Setting the strain normal to the plane of CuPt (R-3m) through the biaxial strain in the (0001) plane

At what biaxial strain in the (0001) plane does CuPt (R-3m) reach a strain normal to the plane of 0.844 %, to within 0.080 %? I run PBE calculations in CP2K to answer that. The available runs cover -1, -0.5, +0.5 and +1 %, with nothing in between.

Starting at +0.5 %, I get a value of -0.411 %. The value so far is too low. Since a crystal that is stretched in a plane usually gets thinner across it, I move to -1 %, which gives 0.838 %. It falls within the tolerance, which ends the search after two runs.